We want to find the share of Bi replaced by Y at which BiSe (rock salt) has a mean nearest-neighbour distance of 3.008 Å, within 0.009 Å. The runs are done with PBEsol, using GPAW 26.7.0. The calculations are limited to a fixed set of settings, namely 0, 25, 50, 75 and 100 %, and no values in between are available.

Starting at 75 %, we find 2.907 Å. The result lies below the target, and one run alone does not tell us the direction. At 50 % we get 2.943 Å. The straight line through the two most recent results crosses the target close to 5 %. So we run at 0 %, the nearest setting, and get 3.029 Å. Since the results at 0 % and 50 % bracket the target, the next run is at 25 %, in between. We obtain 3.006 Å. That meets the tolerance, and we can stop after four runs. For exactly 3.008 Å, interpolation between the runs gives a setting of about 22.8 %.